The biaxial strain in its plane needed for a target band gap in BiSbSe3 (single layer)

We want the biaxial strain in its plane at which BiSbSe3 (single layer) has a band gap of 0.285 eV, to within 0.020 eV. To find it we run PBEsol in VASP at several settings. The setup allows runs at 0, +1, +2 and +4 % and at nothing in between.

The first run, at 0 %, gives 0.605 eV. With the first run at an end of the range and its value too high, there is just one side left to search. Next in line is +2 %, giving 0.426 eV. From the last two runs, a straight line predicts the target at roughly +3.6 %. The nearest setting on offer is +4 %. It yields 0.271 eV. That meets the target of 0.285 eV within the tolerance, so no further runs are needed.